Goal: a density of 4.371 g/cm³ (tolerance 0.030 g/cm³) for ZnS (wurtzite), by adjusting the pressure. Method: PET-MAD-S 1.6+D3(BJ) in UPET 0.3.1. My runs are restricted to a fixed set of settings, namely 0, 4, 8 and 16 GPa.

I began with a run at 0 GPa, which gave 4.192 g/cm³.

At this point the result is too low. I know that pressure raises the density, so the next setting to try is 4 GPa. It gave 4.391 g/cm³.

The result lies within the tolerance of the target, so no further runs are needed.